Search among crystals of space group P-43m by lattice parameter a

This section searches 10 crystals of space group P-43m for one with a lattice parameter a of 5.63 Å, within 0.04 Å, calculating one candidate at a time with revPBE in GPAW.

The mean atomic mass, already known, is listed for each candidate below.

```
candidate,mean atomic mass (u)
Cd4SeS3,78.10
Cd4Se3S,89.83
GaAl3As4,56.29
Al3GaP4,34.32
Si4Ge3C,42.78
Si7C,26.08
ZnCd3O4,58.33
Al3GaSb4,79.71
SiGe7,67.06
AlGa3P4,45.01
```

Earlier results for crystals of space group P-43m show that those with a higher mean atomic mass mostly also have a larger lattice parameter a. This guides the choice of candidates.

Starting with Cd4SeS3, the calculation gives 6.04 Å. The next candidate, GaAl3As4, has a lower mean atomic mass (56.29 u), as the last result was too high. It gives 5.78 Å. A straight line through the last two results puts the target at a mean atomic mass of about 43.71 u. Of the candidates left, Si4Ge3C comes nearest (42.78 u), and it gives 5.32 Å. With the value below the target, AlGa3P4 is tried next for its higher mean atomic mass of 45.01 u. The result is 5.57 Å. For a target of 5.63 Å, the expected mean atomic mass range is 45.01 u to 56.29 u, given the results so far and the rule that steered the search. Among the candidates not yet tried, none lies in it. The closest computed value is 5.57 Å, belonging to AlGa3P4.